Matching a wanted ionisation energy within films with (001) faces that contain oxygen

Which of 12 films with (001) faces that contain oxygen has an ionisation energy of 3.98 eV, within 0.10 eV? The ionisation energy is calculated with PBE in VASP, one candidate at a time. Earlier calculations give the following values of mean nearest-neighbour distance for the candidates:

```
candidate      crystal structure                    film  mean nearest-neighbour distance (Å)
NaGdO2(001)             I4_1/amd                   5.3 Å                                2.281
ZrO2(001)               I4_1/amd                  10.8 Å                                2.084
NaBiO2(001)                 C2/c                   9.6 Å                                2.186
KClO4(001)                  Pnma                  11.2 Å                                1.701
Ba2HfO4(001)              I4/mmm                  20.3 Å                                2.285
SrO(001)               rock salt                  10.4 Å                                2.518
LuNbO4(001)                 P2/c                   7.8 Å                                1.937
SiGeO4(001)               P2_1/c                   9.4 Å                                1.738
WPbO4(001)                I4_1/a                   9.2 Å                                1.937
MgTi2O5(001)                Cmcm                  15.2 Å                                1.869
Si5Te2O8(001)                  –  9 Å, Te at the surface                                1.718
Ga2Ge2O7(001)               C2/c                  13.9 Å                                1.779
```

For films with (001) faces that contain oxygen, earlier results link a larger mean nearest-neighbour distance mostly to a lower ionisation energy. The search uses this to choose candidates.

The first candidate is ZrO2(001), with an ionisation energy of 5.93 eV.

The result is too high, so SrO(001) follows, with a larger mean nearest-neighbour distance of 2.518 Å. It yields 3.55 eV.

This is too low, so a crystal with a smaller mean nearest-neighbour distance comes next: Ba2HfO4(001), with 2.285 Å. It gives 3.62 eV.

The result is too low, so NaBiO2(001) follows, with a smaller mean nearest-neighbour distance of 2.186 Å. It yields 4.54 eV.

By a straight line through the last two results, the target lies at a mean nearest-neighbour distance of about 2.246 Å. NaGdO2(001) (2.281 Å) is nearest and yields 4.04 eV.

The result is within the tolerance, and this crystal is the one sought.